Setting the band gap of Al6GaP7 (Cm) by varying the biaxial strain in the (010) plane

The question is which biaxial strain in the (010) plane gives Al6GaP7 (Cm) a band gap of 1.301 eV, with a tolerance of 0.030 eV. PBEsol calculations in VASP settle it. Runs are restricted to -3, -2, -1 and 0 %, and the search is confined to these settings.

Starting at 0 %, the result is 1.451 eV.

The search began at the limit of the available settings, and the result there was too high. With only one direction left open, the next run took −1 % and returned 1.318 eV. Since the result is within the tolerance, the search ends.